**Which biaxial strain in the (010) plane brings FeNi4Pd2Pt (Pmm2) to the target density?**

At which biaxial strain in the (010) plane does the density of FeNi4Pd2Pt (Pmm2) come to 11.28 g/cm³, within 0.01 g/cm³? We answer this with PET-OMat-S calculations in UPET 0.3.1. The workflow supports runs at -0.5, 0, +0.5 and +1 % and at no other settings.

Our first run is at 0 % and gives 11.37 g/cm³. The value so far is too high. Since stretching a crystal usually lowers its density, the next setting to try is +0.5 %, which gave 11.32 g/cm³. Following a straight line through the last two runs, the target falls at about +0.90 %. So the next run is at +1 %, the nearest available setting, giving 11.28 g/cm³. The run at +1 % gives 11.28 g/cm³, which meets the target. The search took three runs.